Aim: find the thickness of a film with (110) faces at which LiBO2 (I-42d) has a minimum direct gap of 5.68 eV (tolerance 0.02 eV). Method: PBE, run in VASP. We are restricted to 4.5, 6, 7.4 and 8.9 Å. Any other setting cannot be run.

At 8.9 Å the result is 5.76 eV.

An end setting was used first and its value is too high. Only one side is left to search, and 7.4 Å comes next, with 5.69 eV.

Inside the tolerance, so search finished. Total: two runs.